Among 13 crystals that contain sodium, we look for a longitudinal speed of sound of 2.075 km/s, to within 0.100 km/s, running PBE in VASP for one candidate after another.

Already known for every candidate is its mean atomic mass, given here.

```
candidate                  mean atomic mass (u)
Na3LiBr4 (P-43m)                           49.4
NaLi3Br4 (Pm-3m)                           45.4
KNaSb2O6 (R3)                              40.2
KNaLi2Se2 (P4mm)                           39.0
Na4I3Cl (Pm-3m)                            63.5
NaLaTi2O6 (Fm-3m)                          35.4
NaMnF3 (cubic perovskite)                  27.0
NaAgCl2 (P4/mmm)                           50.4
NaAuHg (P-6m2)                            140.2
Rb2NaYF6 (Fm-3m)                           39.7
Na3P (P6_3/mmc)                            25.0
KNa2PS4 (I-42m)                            30.5
Cs2NaYF6 (Fm-3m)                           49.2
```

Earlier results for crystals that contain sodium show that those with a higher mean atomic mass mostly have a lower longitudinal speed of sound. This guides the choice.

For NaAgCl2, the first candidate, the longitudinal speed of sound is 3.577 km/s.

With the value too high, Na4I3Cl is tried next for its higher mean atomic mass of 63.5 u. Result: 2.996 km/s.

Above target, so the search moves to a higher mean atomic mass: NaAuHg at 140.2 u gives 2.038 km/s.

With a result matching 2.075 km/s, this crystal is the one looked for. It took three runs.